We seek the biaxial strain in the (0001) plane that brings the strain normal to the plane of MgZnSe2 (P3m1) to -1.061 %. The tolerance is 0.100 %. Calculations use PET-MAD-S 1.6 in UPET. Calculations are available only at -1.6, -0.8, +0.8 and +1.6 %.

The search begins at -1.6 %, with a result of 1.098 %. The current result is too high. It is known that a crystal that is stretched in a plane usually gets thinner across it. The search therefore moves to -0.8 %, which gives 0.549 %. The last two runs suggest, by a straight line, about +1.55 %. The closest setting we can use is +1.6 %. It yields -1.106 %. This value is close enough to -1.061 %. The search is complete after three runs.